**Finding the biaxial strain in the (010) plane that gives AlCu (P-1) a target density**

We look for the biaxial strain in the (010) plane at which AlCu (P-1) has a density of 5.334 g/cm³, within 0.007 g/cm³, and run PET-OMat-S calculations in UPET to find it. A run is possible at 0, +0.8, +1.6 and +2.4 %, and at no setting in between or beyond.

A first run at 0 % returns 5.380 g/cm³.

Because the value is too high and stretching a crystal usually lowers its density, the search chooses +0.8 % next. That run returns 5.335 g/cm³.

This lies within the tolerance, so the search stops.